### Target band gap among crystals that contain tellurium

Using SCAN in GPAW, we look through 16 crystals that contain tellurium one by one for a band gap of 0.71 eV, within 0.07 eV. The geometries used here come from an earlier relaxation with r2SCAN. We already have the mean atomic mass for all the candidates. It is given in the table below.

```
candidate       structure  mean atomic mass (u)
GaAgTeSe             P4mm                    96
GeSnTeS            P4/mmm                    88
InTe               I4/mcm                   121
Zn2BeTeSe2           P3m1                    71
CdHgTeS              P3m1                   118
Ga3In5Te8              C2                   113
AlAuTe2             I-42d                   120
MgTe            NiAs type                    76
Cs2TeCl6            Fm-3m                    67
Cd4TeSe3               Cm                   102
Au2HgSnTe2S2         Fmm2                   129
Zn2Cd2Te2SeS         Pmm2                    90
Cd4TeSe3            Pm-3m                   102
HgCdTe2              P3m1                   142
ZnTe          zinc blende                    96
HgTe            rock salt                   164
```

The choice is guided by earlier results for crystals that contain tellurium, in which candidates with a higher mean atomic mass mostly have a smaller band gap.

1. For HgCdTe2, the first candidate, the calculated band gap is 0.00 eV.
2. The result is too low. Choosing a lower mean atomic mass, we take AlAuTe2, whose mean atomic mass is 120 u, and get 0.40 eV.
3. This is below the target, so we move to a crystal with a lower mean atomic mass, namely Ga3In5Te8 (113 u), which gives 0.44 eV.
4. Since the value is too low, a crystal with a lower mean atomic mass comes next. That is Cd4TeSe3 (Cm), at 102 u, and it yields 0.68 eV.

This is the crystal we were looking for, so the search ends here.